# Screening films that contain gallium by electron affinity

Which of these 8 films that contain gallium has an electron affinity of 3.738 eV, give or take 0.030 eV? We work through them one by one with HSE06 runs in the unnamed plane-wave code. The structures used here were relaxed with PBE first.

The table below gives the band gap of each candidate, taken from earlier calculations.

| candidate | crystal structure | film | band gap (eV) |
|---|---|---|---|
| Sc3GaN4(100) | I4/mmm | 11.2 Å | 2.0 |
| Ga5As4P(11-20) | R3m | 8.1 Å | 1.7 |
| GaSb(110) | zinc blende | 8.8 Å | 1.1 |
| Al3GaInAs5(11-20) | R3m | 6.2 Å | 0.9 |
| GaIn4P5(11-20) | R3m | 8.3 Å | 2.0 |
| GaIn4As5(100) | Imm2 | 8.6 Å | 1.4 |
| GaIn3N4(010) | Cm | 8.7 Å | 1.4 |
| Al2Ga3AsP4(11-20) | R3m | 7.9 Å | 2.0 |

The choice is guided by earlier results for films that contain gallium, where a larger band gap mostly came with a smaller electron affinity. Run 1 is GaSb(110), and the electron affinity comes out as 3.821 eV. The last result is above the target, so the search moves to a larger band gap. GaIn4As5(100), with 1.4 eV, gives 3.902 eV. The result for GaIn4As5(100) goes against the guide, so there is more at play than band gap. We keep going. Since the value exceeds the target, the next candidate is Sc3GaN4(100), whose band gap is larger at 2.0 eV. Its result is 2.402 eV. Too low, so we chose Ga5As4P(11-20), with a smaller band gap of 1.7 eV. It gives 3.721 eV. That matches 3.738 eV within the tolerance, so this is our crystal.